# ZrHf2NbN4 (Cmmm) and the strain along [001] under uniaxial stress needed for a target mean nearest-neighbour distance

At which strain along [001] under uniaxial stress does the mean nearest-neighbour distance of ZrHf2NbN4 (Cmmm) reach 2.2228 Å, within 0.0010 Å? Calculations with PBEsol in the unnamed plane-wave code answer this. We can compute the crystal only at -4.5, -3, -1.5 and 0 %.

The first run, at 0 %, gives 2.2376 Å. The value so far is too high. Since stretching a crystal usually moves its atoms apart, the next run moves to −1.5 %, which gives 2.2303 Å. A straight line through the last two runs reaches the target at about −3.0 %. The nearest available setting is −3 %, and it gives 2.2229 Å. This one is within the tolerance, and the search finishes.